# Searching films that contain zinc for a given ionisation energy

Which of 14 films that contain zinc has an ionisation energy of 4.50 eV, within 0.07 eV? The ionisation energy is calculated with PBEsol in VASP, one candidate at a time.

The table lists the band gap of each candidate, taken from earlier calculations.

```
candidate	crystal structure	film	band gap (eV)
Zn3HgS4(010)	Cm	7.7 Å	2.0
La2Zn2SbAsO2(100)	–	8 Å, As at the surface	0.7
ZnSb(010)	Pbca	7.7 Å	0.5
ZnSnAs2(110)	I-42d	10.3 Å	0.2
Mg3Zn2O5(110)	I4/mmm	6.4 Å	1.7
Zn2Cd3Se2S3(11-20)	R3m	8.1 Å	1.7
ZnBeS2(11-20)	R3m	9.0 Å	2.6
MgZnS2(11-20)	R3m	7.8 Å	2.8
ZnHgSeS(11-20)	R3m	4.0 Å	1.8
Mg3Zn5Ge2O10(11-20)	–	8 Å, Ge at the surface	2.2
Zn2CdHg3Te6(010)	Cm	20.1 Å	0.6
Na2Zn2S3(010)	P2_1/c	10.6 Å	2.3
Zn5SeS4(100)	Imm2	5.7 Å	2.2
Mg10Zn3Sn2O15(100)	–	13 Å, Sn at the surface	0.9
```

The choice is guided by earlier results for films that contain zinc: where the band gap is larger, the ionisation energy is mostly higher as well.

1. Zn3HgS4(010) comes first. Its ionisation energy is 6.04 eV.
2. Above the target. ZnSb(010) has a smaller band gap, 0.5 eV, and gives 4.48 eV.

The result lies within the tolerance, so this is the crystal being sought.